Question: which of 12 crystals of space group P3m1 that contain phosphorus has a band gap of 2.13 eV, within 0.05 eV? The band gap is calculated with G0W0@LDA in ABINIT, one candidate at a time. Before these calculations, the crystal structures had been relaxed with PBE.

The table gives the known mean atomic mass for every candidate.

```
candidate  mean atomic mass (u)
ScInPN                    51.19
Ga2AsP                    61.34
AlB2SbP2                  38.72
AlGaInP3                  50.74
AlInP2                    50.94
GaInP2                    61.62
Al2AsP                    39.96
AlInAsP                   61.92
AlGa2P3                   43.23
Ga3As2P                   65.00
AlGa2As2P                 57.87
Al3AsP2                   36.30
```

Earlier results for crystals of space group P3m1 that contain phosphorus show that a higher mean atomic mass mostly goes with a smaller band gap, which guides the choice.

First candidate: GaInP2, with a band gap of 1.04 eV. Since the result falls short of the target, the next candidate is chosen with a lower mean atomic mass. This is Al2AsP, with a mean atomic mass of 39.96 u, and its calculation yields 2.20 eV. A straight line through the two latest results reaches the target at a mean atomic mass of about 41.27 u. Next is AlGa2P3, the closest left at 43.23 u, giving 2.27 eV. AlGa2P3 breaks the rule of thumb and moves away from the target. Since mean atomic mass is not all that counts, the search goes on. To come down, the next choice is AlInP2, whose mean atomic mass of 50.94 u is higher. It gives 2.11 eV. This crystal fits the target, so the search stops here.